Among 12 crystals that contain tellurium, the aim is to find one with a formation energy of -0.632 eV/atom, within 0.020 eV/atom, calculating one candidate at a time with PET-MAD-S 1.6+D3(BJ) in UPET. For each candidate, the mean nearest-neighbour distance is already known from earlier calculations and is given in the following table.

<table>
<tr><th>candidate</th><th>structure</th><th>mean nearest-neighbour distance (Å)</th></tr>
<tr><td>Bi3SbTe3Se2S</td><td>Cm</td><td>2.88</td></tr>
<tr><td>Bi3SbTe3Se3</td><td>R3m</td><td>2.97</td></tr>
<tr><td>GaInTeSe</td><td>R3m</td><td>2.63</td></tr>
<tr><td>Mg2Ag4Ge2Te7S</td><td>P1</td><td>2.57</td></tr>
<tr><td>Zn3TeSeS</td><td>Cm</td><td>2.40</td></tr>
<tr><td>Sb2Te2Se</td><td>Cm</td><td>2.93</td></tr>
<tr><td>Al4TeSe2S</td><td>P3m1</td><td>2.47</td></tr>
<tr><td>Al4Te2SeS</td><td>P31m</td><td>2.50</td></tr>
<tr><td>Bi2Sb2TeSe3S2</td><td>Cm</td><td>2.80</td></tr>
<tr><td>In4TeS3</td><td>Pm</td><td>2.57</td></tr>
<tr><td>BiAs3Te5Se</td><td>Cm</td><td>2.73</td></tr>
<tr><td>MgZn2CdTeS3</td><td>Pmm2</td><td>2.42</td></tr>
</table>

For crystals that contain tellurium, earlier results indicate that a larger mean nearest-neighbour distance usually comes with a higher formation energy. The search uses this as a guide. First, GaInTeSe is calculated, giving a formation energy of -0.548 eV/atom. Since the value is too high, a crystal with a smaller mean nearest-neighbour distance is chosen next. This is Mg2Ag4Ge2Te7S, with 2.57 Å, and it gives -0.342 eV/atom. The result for Mg2Ag4Ge2Te7S moved away from the target, against the rule of thumb, so mean nearest-neighbour distance is not all that counts. The search continues. To bring the value down, the next candidate is Zn3TeSeS, whose mean nearest-neighbour distance is smaller at 2.40 Å. The result is -0.798 eV/atom. A straight line through the last two results puts the target at a mean nearest-neighbour distance of about 2.46 Å. Of the candidates left, Al4TeSe2S comes nearest at 2.47 Å, and it gives -0.737 eV/atom. With the value too low, Al4Te2SeS follows, having a larger mean nearest-neighbour distance of 2.50 Å. It gives -0.632 eV/atom. This crystal is therefore the one that was sought.